### Finding the thickness of a hydrogen-capped film with (111) faces that gives Ge (diamond) a set band gap

Question: at which thickness of a hydrogen-capped film with (111) faces does the band gap of Ge (diamond) reach 0.34 eV, within 0.01 eV? Answered with LDA calculations in Quantum ESPRESSO 7.5. Only the settings 9.8, 13, 16.3 and 19.5 Å are open for runs.

At 19.5 Å the calculation gives 0.23 eV. The first run used a setting at one end of the available range, and its value came out too low. Only settings on one side remain, so the next run uses 13 Å. It gives 0.34 eV. This meets the target within the tolerance, and no further runs are needed.